In-plane stress of Ti3AlC2 (P6_3/mmc) as a function of biaxial strain in the (0001) plane

Exercise: at which biaxial strain in the (0001) plane does the in-plane stress of Ti3AlC2 (P6_3/mmc) reach -1.9 GPa, within 0.4 GPa? We answer this with PET-MAD-S 1.6 calculations in UPET. Consider only -1, -0.5, +0.5 and +1 %, since runs at any other setting are not possible here.

Start with -1 %. The result is -3.6 GPa. The value so far is too low. Since more stretching needs more tensile stress, the next setting is -0.5 %. It gives -1.8 GPa. This meets the target of -1.9 GPa within the tolerance. The search ends after two runs.